Using PBE in ABINIT, we calculate the band gap of ZnSiN2 (P3m1) at several values of the biaxial strain in the (11-20) plane until it reaches 0.45 eV, within 0.02 eV. Calculations are available only at 0, +1, +2 and +3 %, so the answer has to be chosen from among these settings.

At 0 %, the first run gives a value of 0.65 eV. We started at one end of the available settings, and the value there is too high. Only the settings on the opposite side can help, so the next run uses +2 % and yields 0.45 eV. With this result inside the tolerance, the search is finished.